## Finding the strain along [010] under uniaxial stress that gives HfTi2CrN4 (Cmmm) the wanted uniaxial stress

Using PBEsol in VASP 6.6.1, I search for the strain along [010] under uniaxial stress at which the uniaxial stress of HfTi2CrN4 (Cmmm) equals 2.4 GPa, within 0.6 GPa. I can only run the calculation at the following settings: -1, -0.5, +0.5 and +1 %.

A run at −0.5 % comes first, and it yields −3.0 GPa. My result is too low at this point. Since more stretching needs more tensile stress, the next setting should be +0.5 %. It gives 2.8 GPa.

The result is close enough to the target, so I end the search after two runs. To hit 2.4 GPa exactly, interpolation between the runs points to about +0.431 %.